Among 15 crystals that contain gallium, we looked for a crystal with a maximum atomic spin moment of 1.73 μB, within 0.20 μB. Each candidate was calculated separately with PBE+U in VASP 6.6.1.

Earlier calculations had given the volume per atom for every candidate. The values were as follows.

| candidate | volume per atom (Å³) |
|---|---|
| Sr2GaNiO5 (Ima2) | 13.8 |
| EuGa3Ni2 (Cmcm) | 17.1 |
| GaCo2SbO6 (R3) | 10.9 |
| Eu2GaOs5Si8 (I4/mmm) | 15.6 |
| GdGa8Cu4 (Fmmm) | 16.1 |
| EuLuGa2 (Pbcm) | 23.9 |
| GdMg16Ga12 (I-43m) | 20.1 |
| GaInCo3O6 (Cm) | 12.2 |
| Gd2Al5Ga (Cmcm) | 20.6 |
| V2Ga2Sb2O9 (Pbam) | 13.8 |
| VGaAgO4 (Imma) | 12.1 |
| CsVGaO4 (Imm2) | 19.9 |
| EuAl4Ga4Fe4 (I4/mmm) | 15.1 |
| Sr2MnGa2O6 (Cmce) | 16.2 |
| GdAlGa6Ag3 (R-3c) | 19.1 |

Earlier results for crystals that contain gallium showed that those with a larger volume per atom mostly had a larger maximum atomic spin moment, and this guided the choice of candidates.

We started with VGaAgO4, which gave 1.09 μB. The value fell short of the target, so the search turned to a crystal with a larger volume per atom, Sr2GaNiO5 at 13.8 Å³. The result was 1.61 μB. With this result close enough to 1.73 μB, the search among the crystals was complete.